The aim was to find which of 10 crystals of space group R-3m had a basal-plane product of resistivity and mean free path of 8.609 ×10⁻¹⁶ Ω m², within 0.200 ×10⁻¹⁶ Ω m². The basal-plane product of resistivity and mean free path was calculated with PBEsol in GPAW 26.7.0 for one candidate at a time.

Values of the Fermi velocity for each candidate were available from earlier calculations and are listed in the following table.

<table>
<tr><th>candidate</th><th>mean Fermi velocity (×10⁵ m/s)</th></tr>
<tr><td>TiNbGe2</td><td>3.47</td></tr>
<tr><td>TiTaSi2</td><td>4.05</td></tr>
<tr><td>TiNbC2</td><td>6.22</td></tr>
<tr><td>InHg</td><td>12.84</td></tr>
<tr><td>CaGa2</td><td>6.93</td></tr>
<tr><td>Hf2PC</td><td>6.97</td></tr>
<tr><td>InPb</td><td>12.02</td></tr>
<tr><td>Al2AsP</td><td>7.21</td></tr>
<tr><td>ZrTaGe2</td><td>4.50</td></tr>
<tr><td>PdIrO2</td><td>3.09</td></tr>
</table>

Earlier work on crystals of space group R-3m had shown a general tendency for a higher Fermi velocity to accompany a smaller basal-plane product of resistivity and mean free path, and the search followed this tendency.

The first candidate was TiTaSi2, whose basal-plane product of resistivity and mean free path came out as 11.321 ×10⁻¹⁶ Ω m².

To lower the result, a candidate with a higher Fermi velocity was selected, namely Al2AsP (7.21 ×10⁵ m/s). It gave 13.272 ×10⁻¹⁶ Ω m².

For Al2AsP, the result moved in the wrong direction, so the Fermi velocity alone did not determine the outcome. Being too high, the result led to the choice of InHg, a crystal with a higher Fermi velocity of 12.84 ×10⁵ m/s, which yielded 8.469 ×10⁻¹⁶ Ω m².

The target was met by InHg, with a value of 8.469 ×10⁻¹⁶ Ω m², after three runs.